Among 14 crystals of space group R3, we search for one with a formation energy of -2.279 eV/atom, within 0.100 eV/atom. Candidates are calculated one at a time with PBE in CP2K. Earlier calculations give the mean nearest-neighbour distance of each candidate, listed below.

<table>
<tr><th>candidate</th><th>mean nearest-neighbour distance (Å)</th></tr>
<tr><td>Lu2InSbO6</td><td>2.2035</td></tr>
<tr><td>ScAl3O6</td><td>1.8990</td></tr>
<tr><td>Ir4Si3Ge</td><td>2.4920</td></tr>
<tr><td>ScAlGaInS6</td><td>2.4487</td></tr>
<tr><td>Li2NbOsO6</td><td>1.9669</td></tr>
<tr><td>Li2NbVO6</td><td>1.8579</td></tr>
<tr><td>In2GeSnO6</td><td>2.0426</td></tr>
<tr><td>Ta3V3GaGe</td><td>2.5596</td></tr>
<tr><td>Zn4Ni3Pt</td><td>2.4723</td></tr>
<tr><td>ScAlIn2O6</td><td>2.0116</td></tr>
<tr><td>Y3ScO6</td><td>2.1775</td></tr>
<tr><td>Al2GeSnO6</td><td>1.9556</td></tr>
<tr><td>Zr3Nb3SnSb</td><td>2.8221</td></tr>
<tr><td>AlIn2N3</td><td>2.0152</td></tr>
</table>

The choice is guided by earlier results for crystals of space group R3: where the mean nearest-neighbour distance is larger, the formation energy is mostly higher as well.

The formation energy of In2GeSnO6, the first candidate, comes out as -1.339 eV/atom. The value is above the target. A candidate with a smaller mean nearest-neighbour distance, Li2NbVO6 at 1.8579 Å, gives -2.411 eV/atom. By a straight line through the two latest results, the target lies near a mean nearest-neighbour distance of 1.8806 Å. ScAl3O6, at 1.8990 Å, is nearest and gives -3.092 eV/atom. The result for ScAl3O6 runs against the rule of thumb and away from the target, showing that more than the mean nearest-neighbour distance counts. The search goes on. Since the value falls short of the target, ScAlIn2O6 follows, with a larger mean nearest-neighbour distance (2.0116 Å) and a result of -2.327 eV/atom. This lies within tolerance, so this crystal is the one sought.